Calculations with TPSS in VASP are used to find which of 9 crystals of space group R3m has a minimum direct gap of 3.6 eV. Candidates are taken one by one, and a deviation of up to 0.1 eV is accepted. Relaxation of the structures was done earlier, using PBE+D3(BJ). The candidates and their known mean atomic masses are as follows.

```
candidate  mean atomic mass (u)
NaHS                       18.7
In2SeS                     85.2
SnPbAs2                   118.9
WS2                        82.7
InSbS3                     66.6
Al2TeSe                    65.1
MoSeS                      69.0
In2TeSe                   109.1
InSbSe3                    94.7
```

Previous results for crystals of space group R3m suggest a link: a higher mean atomic mass mostly comes with a smaller minimum direct gap. The choice of candidates follows this.

First comes InSbS3, with a minimum direct gap of 0.8 eV. That is too low, so the next candidate has a lower mean atomic mass: NaHS, with 18.7 u. It gives 3.6 eV. That matches the target of 3.6 eV, so this is the crystal sought. The search stops here.